**Adjustment of share of Li replaced by Na to reach a set mean nearest-neighbour distance for Li2O (antifluorite)**

For Li2O (antifluorite), the share of Li replaced by Na giving a mean nearest-neighbour distance of 2.38 Å, to within 0.02 Å, was sought through a series of calculations with PBE in CP2K 2026.2. At no setting other than 0, 12.5, 62.5, 87.5 and 100 % was a run possible.

At 100 %, the starting point, the result was 2.44 Å. At the outermost setting, the first run had returned a value above the target. The search continued on the one remaining side with 62.5 %, which gave 2.29 Å. A linear estimate from the last two runs gave about 85 %, and the calculation was therefore made at 87.5 %, the nearest setting, yielding 2.37 Å. This lay within the tolerance, and no further settings were tried.